Out of 12 crystals of space group P-4m2 that contain phosphorus, I wanted one whose minimum optical phonon frequency came to 53 cm⁻¹ within 5 cm⁻¹. I ran PET-OMat-S calculations in UPET, one candidate after another.

The bulk modulus of each candidate was already known from earlier calculations:

| candidate | bulk modulus (GPa) |
|---|---|
| In3AsP2 | 54.2 |
| Ti4Ni3P8 | 139.8 |
| Ga2AsP | 65.5 |
| In2SbP | 45.6 |
| Ni2PBr | 69.4 |
| GaBP2 | 110.5 |
| Li2MnCoP2 | 72.0 |
| Al2AsP | 73.8 |
| In2AsP | 52.7 |
| Al3AsP2 | 76.8 |
| InAuP2 | 62.0 |
| Al2Ga3InP6 | 74.5 |

Among crystals of space group P-4m2 that contain phosphorus, earlier results showed bulk modulus and minimum optical phonon frequency mostly rising together: a higher bulk modulus usually meant a higher minimum optical phonon frequency. This guided the choice. First I calculated Ga2AsP. Its minimum optical phonon frequency was 84 cm⁻¹. Since the value was too high, I went for In2AsP, with a lower bulk modulus of 52.7 GPa. It came out at 60 cm⁻¹. From a linear estimate based on the last two results, the target corresponded to a bulk modulus of roughly 49.0 GPa. The closest remaining candidate was In2SbP, at 45.6 GPa, which gave 51 cm⁻¹. That matched the target of 53 cm⁻¹ within the tolerance, which made this crystal the answer.